# Screening of crystals of four elements for a target value of mean nearest-neighbour distance

This search concerns 12 crystals of four elements, of which one with a mean nearest-neighbour distance within 0.020 Å of 2.479 Å is to be found. Each candidate is evaluated separately in MACE 0.3.16 with MACE-MPA-0.

For guidance, the mean atomic mass of every candidate, known in advance, is tabulated below.

```
candidate    structure  mean atomic mass (u)
TiMoCN            P3m1                  42.5
Pd6SiGeSn          P-6                  95.3
Si3GeSn2N8          Cc                  36.2
Al2Ga2InAs5         Cm                  68.3
BaCaRu2O6         Imm2                  47.6
Mg4HfSnO8         C2/m                  37.3
Al4As2PN            Cm                  37.8
InB5Sb4As2        P3m1                  67.1
CrAl2FeCo4        R-3m                  49.7
In2Ag8AuSb        Amm2                 117.6
Rb4CoAuC4        P-3m1                  64.6
La8Te3SO8       P4/mmm                  82.7
```

For crystals of four elements, earlier results indicate that the mean nearest-neighbour distance is mostly larger where the mean atomic mass is higher. The candidates are chosen on this basis.

A first calculation for BaCaRu2O6 gave a mean nearest-neighbour distance of 2.108 Å.

To bring the value up, the next pick had a higher mean atomic mass. It was Al2Ga2InAs5, whose mean atomic mass was 68.3 u, and the result was 2.493 Å.

With this result inside the tolerance, the search among the crystals was concluded after two runs.